At which share of Ga replaced by Al does the density of GaIn3Se4 (P3m1) come to 5.302 g/cm³, within 0.010 g/cm³? Calculations with PBE+D3(BJ) in GPAW are used to answer this. Calculations are available only at the following settings: 0, 33.3, 66.7 and 100 %.

At 100 %, the first run yields 5.110 g/cm³. The first run used the extreme setting at one end of the available range, and its value was already too low. Only settings on one side of it could therefore raise the value, and the next run used 66.7 %, which gave 5.207 g/cm³. A linear estimate based on the last two runs points to about 34 %, and the nearest available setting, 33.3 %, yields 5.307 g/cm³. The deviation from the target is within the tolerance. The search therefore ends.